At which pressure does the lattice parameter a of CaCN2 (R-3m) reach 3.56 Å, within 0.02 Å? Calculations with PBEsol in Quantum ESPRESSO answer this. The data set covers 0, 5, 10 and 20 GPa and no other settings.

The search begins at 0 GPa, with a result of 3.65 Å. Because pressure usually shortens the lattice parameters, a value that is too high calls for a move to 10 GPa. The run with 10 GPa gives 3.46 Å. The last two runs give a linear estimate of about 4.7 GPa. The next run is at 5 GPa, the nearest available setting. It gives 3.55 Å. This matches the target of 3.56 Å within the tolerance. The search stops after three runs.